The thickness of a film with (11-20) faces at which MgZnCdO3 (P3m1) attains a minimum direct gap of 2.96 eV, within 0.02 eV, is sought through calculations with HSE06@PBE in GPAW 26.7.0. All structures are those obtained by prior relaxation with PBE. Values exist only at 5, 6.7, 8.4 and 10.1 Å, with no intermediate settings.

At 10.1 Å the result is 2.51 eV. The next run uses 6.7 Å and gives 2.79 eV. It lies on the only remaining side, because the first run, at an extreme setting, was too low. The last step went the right way but not far enough, so 5 Å is next, giving 2.97 eV. As this lies within the tolerance, no further runs are needed. The search took three runs.